The search covers 9 crystals of two elements, with the aim of finding a density of 3.11 g/cm³ (tolerance 0.50 g/cm³). Candidates were calculated one after another with PET-OMat-S in UPET.

The candidates and their known values of mean atomic mass are given in the table below.

| candidate | structure | mean atomic mass (u) |
|---|---|---|
| Mg3In | P6_3/mmc | 46.93 |
| SiSe2 | P3_221 | 62.01 |
| AuPd | CsCl type | 151.69 |
| YF3 | Fm-3m | 36.48 |
| Si7Pb | R3m | 50.47 |
| InP | rock salt | 72.90 |
| Pd4Pt | R-3m | 124.15 |
| Nb5Te4 | I4/m | 108.33 |
| Pd5Pt3 | I4/mmm | 139.67 |

Among crystals of two elements, a higher mean atomic mass has mostly gone with a higher density in earlier results, and the selection was made accordingly.

1. Starting with AuPd, the density comes out as 15.14 g/cm³.
2. Too high. Moving to a lower mean atomic mass, the next candidate is Mg3In (46.93 u), which yields 3.44 g/cm³.

The result matches the target of 3.11 g/cm³ within the tolerance, so this is the crystal sought.